Here's a search for the biaxial strain in the (001) plane at which YSe (rock salt) has a strain normal to the plane of -0.42 % (tolerance 0.04 %). All runs are r2SCAN, done in the unnamed code. Runs are limited to -2, -1, +1 and +2 %, and no other settings are available.

The first setting tried is -1 %, which gives 0.18 %. The current value is too high, and a crystal that is stretched in a plane usually gets thinner across it. That makes +1 % the sensible next step. It gave -0.19 %. The linear estimate from the last two runs is about +2.2 %. I used the nearest available setting, +2 %, and got -0.40 %. This one is inside the tolerance, which ends the search.